At which pressure does Ta4Co6CuRh (Cm) have a density of 13.68 g/cm³, to within 0.01 g/cm³? Calculations with PBEsol in the unnamed code are used to answer this. We can run the calculations at 0, 1.5, 3 and 4.5 GPa, and at no other settings.

A first run at 0 GPa comes out at 13.53 g/cm³. The value so far is too low. Because pressure raises the density, the next run uses 3 GPa, which gives 13.68 g/cm³. Being within the tolerance, this result concludes the search.